Screening crystals of four elements for a given formation energy

The search covers 12 crystals of four elements, with the goal of a formation energy of −1.24 eV/atom to within 0.07 eV/atom. Candidates are calculated one by one with PBEsol as implemented in Quantum ESPRESSO. From earlier calculations, the volume per atom is known for every candidate. The values are shown below.

| candidate | volume per atom (Å³) |
|---|---|
| TiNi4PbO8 (F-43m) | 10.85 |
| Zr2HfCN2 (Imm2) | 11.96 |
| Sc2AlGaSe6 (Cm) | 22.75 |
| YSc3InN5 (Imm2) | 12.09 |
| YSc4GaN6 (Cm) | 11.51 |
| Cu2SnPbTe4 (I-4) | 31.98 |
| Ba2MgWSe6 (Fm-3m) | 25.89 |
| La2MnAlSe6 (Fm-3m) | 22.90 |
| RbNaH2O2 (Pm) | 15.74 |
| CaLiAlCu (F-43m) | 17.78 |
| Li2CdGeS4 (Pmn2_1) | 20.82 |
| CdCu2SiTe4 (I-42m) | 27.45 |

In earlier results for crystals of four elements, those with a larger volume per atom mostly had a higher formation energy. The search relies on this trend when choosing candidates. For the first candidate, Li2CdGeS4, the calculated formation energy is −0.87 eV/atom. Since the result is above the target, a crystal with a smaller volume per atom is chosen next. This is CaLiAlCu, whose volume per atom is 17.78 Å³, and its result is −0.01 eV/atom. Here the rule of thumb fails: CaLiAlCu moves the result away from the target. The volume per atom alone cannot predict the outcome, so the search proceeds. Because the last result is too high, the search moves to a crystal with a smaller volume per atom, namely TiNi4PbO8 (10.85 Å³). The result is −1.22 eV/atom. This crystal meets the target of −1.24 eV/atom within the tolerance, and the search ends after three runs.